In this example we search for a value of the biaxial strain in the (001) plane. At that value, the mean nearest-neighbour distance of ZnCo6GeC2 (P4/mmm) should be 1.9635 Å, give or take 0.0010 Å. We use LDA in the unnamed plane-wave code for every run. Keep in mind that only a few settings are available. They are -1.6, -0.8, 0, +0.8 and +1.6 %.

Our starting point is 0 %. There the calculation gives 1.9665 Å. The current value is too high. Here the physics helps, since stretching a crystal usually moves its atoms apart. The next setting is therefore -1.6 %. It gives 1.9557 Å. A straight line through the two latest points crosses the target at roughly -0.44 %. So we go to -0.8 %, the nearest setting. This gives 1.9612 Å. Between -0.8 % and 0 % there are no more settings to try. The target of 1.9635 Å sits between their two results. Both results fall outside the tolerance. We report -0.8 % as the closest, with 1.9612 Å. A straight line through both results meets the target near -0.45 %.